The aim here is to find the biaxial strain in its plane that gives Bi2Te2Se (single layer) a band gap of 0.786 eV, within 0.007 eV. I ran the calculations with LDA in GPAW. The available settings are -0.75, 0, +0.75 and +1.5 %. No runs are possible between or beyond these values.

I started at −0.75 %, which gave 0.823 eV. Starting from the extreme setting gave a result above the target, so there was only one direction left to go. I moved to 0 %, and the result was 0.787 eV. Since this lies within the tolerance, no further runs were needed. The search took two runs in total.